The biaxial strain in the (001) plane at which ScAl2GaN4 (P-42m) reaches a chosen band gap

At which biaxial strain in the (001) plane does the band gap of ScAl2GaN4 (P-42m) reach 2.92 eV, within 0.01 eV? Calculations with PBEsol in FLEUR MaX-R8.1 answer this. Keep in mind that the crystal can be computed at -1.6, -0.8, 0, +0.8 and +1.6 % only.

At 0 %, the first calculation gives 2.95 eV. The value is above the target. With only one run, the direction is not yet known, so we try -0.8 % as well and obtain 2.98 eV. From a straight line through the two latest points, the target should be near +0.80 %. At +0.8 %, the nearest possible setting, we get 2.92 eV. This is within the tolerance of the target, so the search ends here.

For reference, all runs from this solution are collected here in the order they were carried out.

| strain (%) | band gap (eV) |
|---|---|
| 0 | 2.95 |
| -0.8 | 2.98 |
| 0.8 | 2.92 |